In this exercise we ask at which share of La replaced by Y the lattice parameter c of La2O3 (P-3m1) reaches 6.17 Å, within 0.01 Å. We answer the question with PET-OMat-S calculations in UPET. The calculations in this exercise can only be run at the following settings: 0, 25, 50, 75 and 100 %.

We begin with a run at 100 %, which gives 5.90 Å.

Run one took an extreme setting and fell short. Settings on one side are all that is left. Trying 75 % gives 6.01 Å.

If we draw a straight line through the two most recent results, it meets the target near 39 %. We therefore run at 50 %, the closest setting we can use, and get 6.06 Å.

The direction was right, the distance too small. Going on to 0 %, we get 6.17 Å.

This meets the target of 6.17 Å within the tolerance, and the search is complete.